Selecting from crystals of space group Pmmm by their shear moduli

Among 13 crystals of space group Pmmm, we look for one whose shear modulus comes to 23.5 GPa, allowing 2.0 GPa. The shear modulus is obtained with PET-OMat-S in UPET 0.3.1, candidate by candidate.

Each candidate has a volume per atom known from earlier calculations. These values appear in the following table.

| candidate | volume per atom (Å³) |
|---|---|
| LiLaCdSb2 | 26.594 |
| Sc4AlInFe2 | 18.052 |
| Ba2LaNi3O7 | 14.349 |
| AlNiAgPt | 14.326 |
| NiCuIrMo | 13.216 |
| FeCoPdRh | 13.287 |
| NiIr2RuSi8 | 14.992 |
| Ti2V2Si3Ge | 14.214 |
| LiLaCdP2 | 20.230 |
| Ti2AlCu | 15.199 |
| Mn2AlGa | 13.279 |
| CoCu3 | 11.581 |
| LiLaCdAs2 | 22.231 |

In the search that follows, one guide is the trend seen earlier for crystals of space group Pmmm: where the volume per atom is larger, the shear modulus is mostly lower.

We begin with AlNiAgPt, which gives 61.8 GPa.

Being too high, the value points to a larger volume per atom. Accordingly, LiLaCdP2 (20.230 Å³) is calculated next, giving 32.3 GPa.

Drawing a straight line through the last two points, one expects the target at a volume per atom of roughly 21.991 Å³. The nearest remaining crystal is LiLaCdAs2, with 22.231 Å³, which yields 27.8 GPa.

Since the value exceeds the target, the search moves to LiLaCdSb2, whose volume per atom of 26.594 Å³ is larger. Its result is 23.2 GPa.

With this result inside the tolerance, the search among the crystals stops here.